### Strain along [0001] under uniaxial stress as a means of setting the birefringence of SiO2 (P6_522)

The aim is to find the strain along [0001] under uniaxial stress at which SiO2 (P6_522) has a birefringence of 0.008, to within 0.001. Calculations were carried out with PBEsol in the unnamed code. The available settings are limited to -0.75, 0, +0.75 and +1.5 %.

The search begins at +1.5 %, where the result is 0.011. The value from the first run, taken at an end of the range, was too high. Since the search cannot go further in that direction, it proceeds to +0.75 %, where the value is 0.008. This agrees with the target of 0.008 within the tolerance, and the search ends after two runs.